At what pressure does the mean nearest-neighbour distance of CaMgSO (R3m) reach 2.37 Å, within 0.01 Å? To be settled by PBEsol calculations in VASP 6.6.1. Calculations are limited to the settings 0, 2.5, 5 and 7.5 GPa.

The first calculation, at 0 GPa, comes out at 2.41 Å. 2.5 GPa next, because the value is too high and pressure usually brings the atoms closer together. Result: 2.39 Å. A straight line through the last two runs reaches the target at about 5.0 GPa. Nearest available setting is 5 GPa, which gives 2.37 Å. This is close enough to 2.37 Å, so the search ends here, after three runs.